## Searching crystals of four elements for a chosen mean nearest-neighbour distance

Our target is a mean nearest-neighbour distance of 2.96 Å, with a tolerance of 0.03 Å, somewhere among 14 crystals of four elements. We calculate the candidates one by one with r2SCAN in the unnamed plane-wave code. The following table gives the known mean atomic mass of each candidate.

| candidate | structure | mean atomic mass (u) |
|---|---|---|
| Ba2TaBiO6 | R-3 | 76.1 |
| ZrTiNbN3 | I4mm | 45.7 |
| AlInBAs3 | Cm | 62.9 |
| Al2InB3Sb6 | Cm | 77.6 |
| Ga5SbAs3P | R3m | 72.6 |
| Cs2TaNbO6 | P4/mmm | 63.6 |
| ZrSnPb2O6 | Fm-3m | 72.0 |
| Cs2NaMoF6 | Fm-3m | 49.9 |
| Cs2YAgF6 | Fm-3m | 57.7 |
| Ba10Al10InBi | Pmm2 | 89.4 |
| BaSrPb2O6 | Cmmm | 73.5 |
| KZr2BiO6 | I-42m | 52.7 |
| ScAlInN3 | P-3m1 | 38.1 |
| Mg2Ge2AsP3 | C2 | 45.2 |

In earlier results for crystals of four elements, the mean nearest-neighbour distance has mostly been larger where the mean atomic mass is higher, so the mean atomic mass serves as a guide for picking candidates.

First up is KZr2BiO6, with a result of 2.20 Å. Since the value is too low, we pick Ba10Al10InBi, whose mean atomic mass is higher at 89.4 u. The calculation gives 3.18 Å. The linear estimate from the last two results is a mean atomic mass of about 81.2 u. We take Al2InB3Sb6, the nearest candidate left with 77.6 u, and obtain 2.41 Å. After three runs, the workflow stops without finding a suitable crystal. The earlier results and the search rule point to a mean atomic mass between 77.6 u and 89.4 u. No candidate left to try lies in that interval, and the nearest value we obtained was 3.18 Å, for Ba10Al10InBi.